## Finding a target volume per atom for YB3O6 (Ibam) by varying the biaxial strain in the (100) plane

Using r2SCAN in VASP 6.6.1, we calculate the volume per atom of YB3O6 (Ibam) at several settings of the biaxial strain in the (100) plane, looking for the one that gives 9.956 Å³ within 0.030 Å³. Runs are available at -2.4, -1.2, 0, +1.2 and +2.4 % and at no other settings.

Our starting point is 0 %, which gives 9.803 Å³. Our current value is too low. Because stretching a crystal usually gives it more volume, the next run uses +2.4 %, and the result is 10.119 Å³. From a linear estimate through the last two runs we get about +1.2 %, so we run at the nearest available setting, +1.2 %. It gives 9.960 Å³. That is within the tolerance, and no further runs are needed.